This entry seeks a crystal with a degree of spin polarisation near the Fermi level of 63 %, within 3 %, among 13 crystals of space group R32. Each candidate is calculated in turn with PBEsol, using GPAW.

The candidates and their known mean atomic masses are listed here.

```
candidate,mean atomic mass (u)
VAlO3,25.2
V2In3As3,83.9
BaHfTi2O6,50.8
BaFe2SnO6,46.4
V2Al3As3,50.9
YTiAl2O6,28.7
TiAl2BiO6,40.7
Cr3Mo3Pb2,107.3
LaFe2SbO6,46.8
Mg3V2As3,49.9
LaFe2BiO6,55.6
V2Ga3As3,67.0
SrHfFe2O6,47.4
```

Earlier results for crystals of space group R32 show that those with a higher mean atomic mass mostly have a lower degree of spin polarisation near the Fermi level. This guides the choice of candidate. For Cr3Mo3Pb2, the first candidate, the degree of spin polarisation near the Fermi level comes out at 23 %. The value lies below the target, so V2In3As3, whose mean atomic mass of 83.9 u is lower, is calculated next, giving 25 %. With the result below the target, LaFe2BiO6 follows, having a mean atomic mass of 55.6 u, which is lower. Its result is 65 %. As the value meets the target of 63 % within the tolerance, the search ends with this crystal.